The search looks among 14 crystals of space group Cm for one with a formation energy of -0.801 eV/atom ± 0.100 eV/atom. Candidates are calculated one by one with PBE in VASP. For each candidate, the mean nearest-neighbour distance is known from earlier calculations:

```
candidate      mean nearest-neighbour distance (Å)
In6Te2C3S                                    2.362
GeSnSb4Te8                                   2.880
Al2In3As3N2                                  2.208
Sc2AlIn2BN6                                  1.862
MgBe3O4                                      1.685
Al2Ga3As4P                                   2.445
ZrTa2W3C6                                    2.170
Sc2TiSiO7                                    1.790
Ga2In4As3P3                                  2.524
AlInTl4Sb6                                   2.842
AlB5P2N4                                     1.601
Al2InSbAs2                                   2.546
InB5Sb5As                                    2.275
MgZn4Cd3Se3S5                                2.439
```

The search draws on a trend seen earlier for crystals of space group Cm: a larger mean nearest-neighbour distance mostly comes with a higher formation energy.

1. The search begins with Sc2TiSiO7, which gives -3.235 eV/atom.
2. To bring the value up, AlInTl4Sb6 is chosen for its larger mean nearest-neighbour distance of 2.842 Å. It yields 0.054 eV/atom.
3. A linear estimate from the last two results points to a mean nearest-neighbour distance near 2.569 Å. The closest remaining candidate is Al2InSbAs2, at 2.546 Å, with -0.300 eV/atom.
4. Linear estimate from the last two results: a mean nearest-neighbour distance of about 2.127 Å. Nearest remaining candidate: ZrTa2W3C6 (2.170 Å). Result: -0.291 eV/atom.
5. Contrary to the rule of thumb, ZrTa2W3C6 lies further from the target than the previous candidate. The mean nearest-neighbour distance evidently does not decide the outcome alone, and the search goes on. To bring the value down, Sc2AlIn2BN6 is chosen for its smaller mean nearest-neighbour distance of 1.862 Å. It yields -0.792 eV/atom.

This crystal fits the requirement within the tolerance, which completes the search after five runs.